Locating the strain along [1-100] under uniaxial stress that gives AlIn3As2P2 (R3m) a chosen volume per atom

Calculations with PBE, run in CP2K, are used to find the strain along [1-100] under uniaxial stress at which AlIn3As2P2 (R3m) has a volume per atom of 26.449 Å³ to within 0.020 Å³. The available settings are limited to -1.5, -0.75, 0, +0.75 and +1.5 %.

A first run at 0 % yields 26.639 Å³.
So far the value is too high. It is known that stretching a crystal usually gives it more volume. Accordingly, -1.5 % is tried next and gives 26.447 Å³.
This is within the tolerance, so the search ends.
An exact value of 26.449 Å³ would lie at roughly -1.484 %, interpolated between runs.